# A crystal with the wanted net spin moment per atom among crystals that contain iron

To find a net spin moment per atom of 1.5 μB within 0.1 μB among 12 crystals that contain iron, we calculated the candidates one at a time with r2SCAN in the unnamed plane-wave code.

Earlier calculations have already provided the density of states near the Fermi level for all candidates. They are:

\begin{tabular}{lr}
\hline
candidate & DOS within 0.2 eV of the Fermi level (states/eV per atom) \\
\hline
FeCo2 (I4/mmm) & 0.681 \\
FeRu2Sn (Heusler) & 0.462 \\
FeRu (CsCl type) & 1.072 \\
Fe2CoGe (F-43m) & 0.673 \\
Fe4CoNi2Pt (P4/mmm) & 0.796 \\
FeO (rock salt) & 0.595 \\
Fe2CoSi (F-43m) & 0.519 \\
FePdPt2 (P4/mmm) & 0.660 \\
V2AlFe3 (P4/mmm) & 0.584 \\
FeCo2Pb (Heusler) & 0.169 \\
CaYFe2O5 (P4/mmm) & 0.245 \\
FePt2 (I4/mmm) & 0.568 \\
\hline
\end{tabular}

Earlier results for crystals that contain iron show that those with a higher density of states near the Fermi level mostly have a larger net spin moment per atom. This helps decide which candidate to try next.

First up is FeRu. Its net spin moment per atom comes out at 2.0 μB. That is too high, so next comes a crystal with a lower density of states near the Fermi level: FeCo2, at 0.681 states/eV per atom. It gives 2.1 μB. FeCo2 didn't behave as the rule of thumb suggests, and the result drifted from the target. Other factors besides the density of states near the Fermi level matter here, and we keep going. Since that is too high, we pick FeRu2Sn, whose density of states near the Fermi level is lower at 0.462 states/eV per atom. Its result is 1.1 μB. Going by a linear estimate through the last two results, the target needs a density of states near the Fermi level of about 0.550 states/eV per atom. Next is FePt2, closest at 0.568 states/eV per atom, which gives 1.3 μB. A linear estimate from the last two results points to a density of states near the Fermi level of about 0.674 states/eV per atom. The closest remaining candidate is Fe2CoGe, at 0.673 states/eV per atom, and it gives 1.5 μB. This crystal is the one we were after, and the search ends.